Consider 12 crystals that contain tungsten. Using PBE+D3(BJ) in the unnamed code, we calculate the density candidate by candidate until one reaches 8.608 g/cm³ within 0.100 g/cm³.

Each candidate is listed below together with its mean atomic mass, which is known beforehand.

```
candidate         mean atomic mass (u)
NbWMo2S8 (Pm)                    60.43
TiWSeS3 (P3m1)                   67.81
WMoSe2S2 (Cm)                    83.64
TaReW2S8 (P-6m2)                 82.61
W4MoS10 (Cm)                     76.79
VW3Se8 (P3m1)                   102.85
ReWSeS3 (P3m1)                   90.87
NbW3Te4S4 (R3m)                 106.92
NbWTe4 (Cm)                     131.19
W2Mo2SeS7 (Cm)                   71.91
TiReW2S8 (Pmm2)                  71.52
WMoS4 (P-6m2)                    68.01
```

Earlier results for crystals that contain tungsten show that those with a higher mean atomic mass mostly have a higher density, and we use this to guide the choice among the candidates.

The first candidate is WMoS4, and its density comes out as 6.500 g/cm³.

The value lies below the target, so the next candidate should have a higher mean atomic mass. We take NbW3Te4S4, with 106.92 u, and obtain 8.530 g/cm³.

We have therefore found the crystal we were looking for, after two runs in total.